Finding a crystal with a given mean nearest-neighbour distance among crystals of space group P3m1

Target mean nearest-neighbour distance 2.87 Å, tolerance 0.04 Å, among 13 crystals of space group P3m1. Calculations one candidate at a time, PET-MAD-S 1.6 in UPET 0.3.1. Each candidate's mean atomic mass is already available:

| candidate | mean atomic mass (u) |
|---|---|
| Si5Ge | 35.5 |
| HfTaNb2N4 | 75.2 |
| CdSnTeSe | 109.4 |
| GaIn5N6 | 60.7 |
| Al8Sb3As2P3 | 51.5 |
| Zn2Ga5Ge | 69.0 |
| AlGaBN3 | 24.9 |
| Zn2TeS | 72.6 |
| AlGa3As2N2 | 51.8 |
| SiPb7 | 184.8 |
| Cd4Te2SeS | 102.0 |
| Al3GaB2N6 | 21.4 |
| AlCu2Ag | 65.5 |

Guide for the search: in crystals of space group P3m1, earlier results pair a higher mean atomic mass mostly with a larger mean nearest-neighbour distance. Run 1: CdSnTeSe. Result 2.79 Å. Being below the target, this result points to a crystal with a higher mean atomic mass. SiPb7, whose mean atomic mass is 184.8 u, gives 2.88 Å. This crystal meets the target within tolerance, found after two runs. End of search.